At which thickness of a film with (001) faces does the ionisation energy of Na3SbSe4 (I-43m) reach 6.02 eV, within 0.01 eV? This question is answered by calculations with r2SCAN+D4 in the unnamed code. Structural relaxation was carried out beforehand, with PBEsol. The setup permits calculations at 7.4, 11.1, 14.8 and 18.5 Å, and no other values can be chosen.

A first calculation is made at 14.8 Å. The result is 5.96 eV.

The value is below the target, and one run alone does not indicate the direction of change. A second run at 18.5 Å gives 5.94 eV.

This is further from the target than before. A run on the opposite side, at 11.1 Å, yields 6.02 eV.

The result falls within the tolerance, and the search stops after three runs.